### Screening crystals with the antifluorite structure for a target volume per atom

Among 12 crystals with the antifluorite structure, we seek one with a volume per atom of 17.49 Å³ ± 0.50 Å³, computing candidates in turn with HSE06 using the unnamed plane-wave code.

The table gives the known mean atomic mass of every candidate.

| candidate | mean atomic mass (u) |
|---|---|
| Cd2Si | 84.3 |
| Zn2Sn | 83.2 |
| Mg2Si | 25.6 |
| Zn2Si | 52.9 |
| K2O | 31.4 |
| Cd2Pt | 140.0 |
| Mg2C | 20.2 |
| Sn2C | 83.1 |
| Hg2C | 137.7 |
| Co2B | 42.9 |
| Li2O | 10.0 |
| In2Ag | 112.5 |

Earlier results show that crystals with the antifluorite structure with a higher mean atomic mass mostly have a larger volume per atom. The selection follows this trend.

Sn2C is tried first, with a volume per atom of 20.77 Å³. The result exceeds the target. Next is Zn2Si, with a lower mean atomic mass of 52.9 u, which yields 17.19 Å³. This crystal meets the target of 17.49 Å³, ending the search after two runs.